For Sc2Ge2O7 (C2/m), which biaxial strain in the (100) plane gives a mean nearest-neighbour distance of 1.796 Å, within 0.001 Å? I find out by running rigid-ion Morse calculations in LAMMPS. You can choose among -1.5, -0.75, 0, +0.75 and +1.5 %, since these are the settings at which runs can be done.

The first calculation is at 0 %. It gives 1.787 Å.

The current result is too low. I use the fact that stretching a crystal usually moves its atoms apart to choose the side, and run +1.5 %. The result is 1.796 Å. This meets the target of 1.796 Å within the tolerance, and the search stops.